Screening crystals that contain potassium for a given mean nearest-neighbour distance

Which of 13 crystals that contain potassium has a mean nearest-neighbour distance of 2.4245 Å, within 0.0400 Å? The mean nearest-neighbour distance is calculated with PET-OMAD-S+D3(BJ) in UPET, one candidate at a time.

For every candidate the mean atomic mass is known in advance. It is given in the table below.

```
candidate         structure  mean atomic mass (u)
KAlAgF5                Pmmm                    34
KAuCl4               I4/mcm                    63
K2BaS2                P-3m1                    56
KLaMgMoO6             F-43m                    39
CsKPtF6               F-43m                    53
K4I2BrCl                 Cm                    66
KHf2BiO6               Pmm2                    70
KY2CuS4                Cmcm                    51
KSi2BO6          P2_12_12_1                    20
KTaO3      cubic perovskite                    54
KLaMgWO6              F-43m                    48
KSrHfBiO6             F-43m                    61
KScHf2O6               Amm2                    54
```

The choice is guided by a trend seen earlier for crystals that contain potassium. Those with a higher mean atomic mass mostly show a larger mean nearest-neighbour distance.

Candidate 1 is K4I2BrCl. The calculation gives 3.1949 Å. The result is too high. We move to a crystal with a lower mean atomic mass, KAlAgF5 (34 u), which gives 2.0241 Å. Through the last two results a straight line suggests a mean atomic mass near 45 u. KLaMgWO6, at 48 u, is the nearest of the remaining candidates and gives 2.0944 Å. That is below the target, so the next candidate has a higher mean atomic mass: KSrHfBiO6, at 61 u. It gives 2.2099 Å. The result is too low. We move to a crystal with a higher mean atomic mass, KAuCl4 (63 u), which gives 2.4170 Å. The result is within the tolerance. This is the crystal we were searching for.